The question is which biaxial strain in the (110) plane gives CdGeP2 (I-42d) a volume per atom of 22.460 Å³, to within 0.040 Å³. I answered it with MACE-MPA-0 calculations in MACE. Runs are only available at -3, -2, -1 and 0 %.

The first run, at -1 %, gives 22.954 Å³. Since stretching a crystal usually gives it more volume and the value so far is too high, -3 % is the next setting to try. It gives 22.487 Å³. That meets the target of 22.460 Å³ within the tolerance, so no further runs are needed.